# Selecting point defects in crystals that contain scandium by maximum gap near the Fermi level

Which of 9 point defects in crystals that contain scandium has a maximum gap near the Fermi level of 0.6 eV, within 0.1 eV? The maximum gap near the Fermi level is calculated with PBE in VASP, one candidate at a time.

For each candidate, the distance to the site's neighbours is known from earlier calculations:

```
candidate   crystal structure                      defect  mean distance to neighbours (Å)
ScAl2InN4                R-3m                    12.5% Si                           2.0177
YScAlN3                  P3m1   S-doped, cell of 24 atoms                           2.4750
Y3ScO6                     R3  Cd-doped, cell of 30 atoms                           2.3724
Sc3InN4                I4/mmm   Y-doped, cell of 32 atoms                           2.3349
Sc3In2N5                 C2/m   C-doped, cell of 30 atoms                           2.3201
Sc3Al2InN6               P3m1  Fe-doped, cell of 36 atoms                           1.9700
YSc2In2N5                R-3m  Pb-doped, cell of 30 atoms                           2.4712
ScAl2BiO6                  R3  Cd-doped, cell of 40 atoms                           2.3941
ScBO3                    R-3c  Zn-doped, cell of 40 atoms                           1.8340
```

Within point defects in crystals that contain scandium, earlier data link a larger distance to the site's neighbours with a smaller maximum gap near the Fermi level in most cases. This guides the choice, and the rule is not applied beyond point defects in crystals that contain scandium. The first candidate is Cd-doped Y3ScO6, with a maximum gap near the Fermi level of 3.9 eV. Above target, so a larger distance to the site's neighbours is needed. S-doped YScAlN3, at 2.4750 Å, gives 0.3 eV. The last two results, joined by a straight line, point to a distance to the site's neighbours of about 2.4665 Å. Of the remaining crystals, Pb-doped YSc2In2N5 (2.4712 Å) is nearest, with 0.6 eV. This matches the target of 0.6 eV within the tolerance, so the crystal is the one looked for.